# Finding the pressure that gives NbN (rock salt) a chosen density

Suppose we need the density of NbN (rock salt) to be 8.571 g/cm³, within 0.006 g/cm³. We find the pressure that achieves this by calculating with PBEsol in VASP at one setting after another. The available settings are 0, 1.5, 3 and 4.5 GPa. Any answer therefore has to be one of these values.

To start, we try 0 GPa, which gives 8.462 g/cm³.

The result so far is too low. Since pressure raises the density, the next setting should lie on the side that corrects this, so we ran 3 GPa, which gave 8.537 g/cm³.

Assuming the result changes linearly through the last two runs, the target lies at about 4.4 GPa. Using the nearest possible setting, 4.5 GPa, we obtain 8.573 g/cm³.

This result meets the target within the tolerance, so we stopped the search at this point.